Which of 12 single layers has an effective hole mass of 0.569 mₑ, within 0.010 mₑ? I calculate the effective hole mass candidate by candidate with GLLB-SC in GPAW. I took the crystal structures from a previous relaxation with PBE+D3(BJ). From earlier calculations I already have the band gap for every candidate:

\begin{tabular}{lr}
\hline
candidate & band gap (eV) \\
\hline
ZrGeTe4 & 1.236 \\
W2Se3S & 2.292 \\
HfSe2 & 1.234 \\
ZrS2 & 2.270 \\
ZrSeS & 1.466 \\
GeSn3Se4S4 & 1.152 \\
W2MoSe3S3 & 2.334 \\
HfSnSe4 & 1.282 \\
ZrHfSe4 & 1.109 \\
W2SeS3 & 2.475 \\
GaSe & 3.280 \\
WMoSe4 & 2.120 \\
\hline
\end{tabular}

Guide for the search: among single layers, earlier results show that a larger band gap mostly comes with a larger effective hole mass. Run 1: ZrS2, with an effective hole mass of 0.315 mₑ. Too low. The next candidate has a larger band gap: W2SeS3 (2.475 eV). The result is 0.430 mₑ. The last value is too low. I continue with GaSe, whose band gap of 3.280 eV is larger, and get 2.799 mₑ. After three runs I end the search here. By the results so far and the rule I followed, the band gap of the wanted crystal should lie between 2.475 eV and 3.280 eV. None of the remaining candidates has a value in that range. The nearest I came was 0.430 mₑ, for W2SeS3.